The target is a density of 7.59 g/cm³ for Zn2Fe3Co3C2 (P4mm), with a tolerance of 0.02 g/cm³. The setting varied is the biaxial strain in the (001) plane. Each run uses SevenNet-l3i5 in SevenNet 0.13.0. Calculations could be carried out at -2, -1, 0, +1 and +2 % and at no other settings.

At -2 %, the calculation yields 7.97 g/cm³.

The value obtained so far is too high. Since stretching a crystal usually lowers its density, the search moves to 0 %. This run gives 7.80 g/cm³.

By a linear estimate, the target lies at roughly +2.5 %. The run is made at +2 %, the nearest available setting. It returns 7.60 g/cm³.

The tolerance is met, and the search stops after three runs.